Searching among crystals that contain scandium for a chosen volume per atom

Calculations with PBE in VASP 6.6.1 are used to identify which of 16 crystals that contain scandium reaches a volume per atom of 14.90 Å³, within 0.70 Å³. The candidates are treated one at a time. Each candidate's mean atomic mass is known from the outset and appears in the table below.

```
candidate      structure  mean atomic mass (u)
ScGaGeSe4          I-4m2                    72
YSc3GaN5             R3m                    36
Nd2Sc2Mn4Ge7        Fmm2                    74
Y2Sc3AlIn2N8        Pmm2                    43
LuScAlGaO6            Cm                    41
Sc3Ni4Si2Ge2        Immm                    52
YSc2AlN4              P2                    33
ScInCu2O4           P2/m                    44
Sc2Ga3InN6          P3m1                    41
ScAlInN3            P3m1                    38
ScGaAu2O4          P-3m1                    72
RbMgScN2           P-4m2                    37
LuScGa2O6          P-3m1                    46
ScAlBr5Cl             P1                    63
Sc2BiSbTe4Se2         Pm                   109
ScAlSi2O7             C2                    22
```

For crystals that contain scandium, earlier work suggests a general tendency: where the mean atomic mass is higher, the volume per atom is mostly larger as well. The search makes use of this. The first calculation, for Sc2Ga3InN6, yields 10.92 Å³. Too low, then. Moving to a higher mean atomic mass leads to Sc3Ni4Si2Ge2 (52 u), for which the calculation returns 14.68 Å³. This is the crystal the search was meant to find, and it took two runs to reach it.